The goal is the share of As replaced by Sb at which AlAs (zinc blende) has a volume per atom of 26.83 Å³, to within 0.40 Å³. Each run uses LAK in VASP 6.6.1. Calculations can be done for 0, 25, 50, 75 and 100 % and for no other setting.

The first run, at 100 %, gives 30.77 Å³. The value from the first run is too high. That run used an extreme setting, so every remaining setting lies on one side. We try 75 % next and get 28.85 Å³. By a linear estimate, the target lies at about 49 %. The closest available setting is 50 %, and it gives 27.02 Å³. The target is met at 50 %, with 27.02 Å³. That took three runs in total.

All runs described above appear below, in order.

| share replaced (%) | volume per atom (Å³) |
|---|---|
| 100 | 30.77 |
| 75 | 28.85 |
| 50 | 27.02 |